# Ga (Cmce): reaching a target work function by varying the thickness of a film with (010) faces

Target: a work function of 4.28 eV for Ga (Cmce), within 0.02 eV. The thickness of a film with (010) faces is varied. Runs use PBE in GPAW 26.7.0. Runs are available only at 3.9, 7.7, 11.6 and 15.5 Å.

The first run is at 15.5 Å. It gives 4.50 eV.

First run: extreme setting, value too high. Remaining settings lie on one side. Run at 7.7 Å gives 4.27 eV.

This meets the target of 4.28 eV. No further runs.